Using PET-OMAD-S in UPET, we searched for the share of Si replaced by Ge at which Pt2Si (I4/mmm) has a density of 15.410 g/cm³, within 0.020 g/cm³. Only 25, 50, 75 and 100 % are available as settings for the runs.

The first run, at 25 %, gives 15.283 g/cm³. The result of the first run was too low. That run used a setting at the end of the range, so only one side was left to search. With 75 %, the value was 15.513 g/cm³. The linear estimate is 53 %. The nearest setting we can use is 50 %. It gives 15.409 g/cm³. The target is reached at 50 %, with 15.409 g/cm³. In total we made three runs.